## Exercise: tuning the lattice parameter a of InN (rock salt) through the share of N replaced by O

The task is to find the share of N replaced by O that brings the lattice parameter a of InN (rock salt) to 4.7256 Å, within 0.0040 Å. Each run is a calculation with PBE in VASP. The calculations are limited to the settings 0, 6.25, 12.5 and 25 %.

The first run is at 0 %. It gives 4.7083 Å. A first result below the target at the outermost setting leaves only one direction open. The search therefore turns to 6.25 % and finds 4.7272 Å. The result agrees with the target 4.7256 Å within the tolerance. We stop after two runs. Interpolation between the calculated points gives about 5.72 % for exactly 4.7256 Å.